# Si4Ge2SnC3 (P3m1): the pressure at which a target mean nearest-neighbour distance is reached

The mean nearest-neighbour distance of Si4Ge2SnC3 (P3m1) is to be brought to 2.0072 Å, within 0.0020 Å, by choice of the pressure. Runs at several settings are calculated with PET-MAD-S 1.6 in UPET. Only the settings 0, 2.5, 5 and 10 GPa can be used for the runs.

The first run is made at 5 GPa, and 1.9880 Å is obtained.

Because pressure usually brings the atoms closer together, a value that is too low indicates on which side the next setting should lie. The setting 2.5 GPa was taken and yielded 1.9974 Å.

About -0.1 GPa is obtained as a linear estimate from the last two runs. 0 GPa is the nearest setting available, and 2.0076 Å is found there.

Since the tolerance is satisfied, the search stops at this point, after three runs.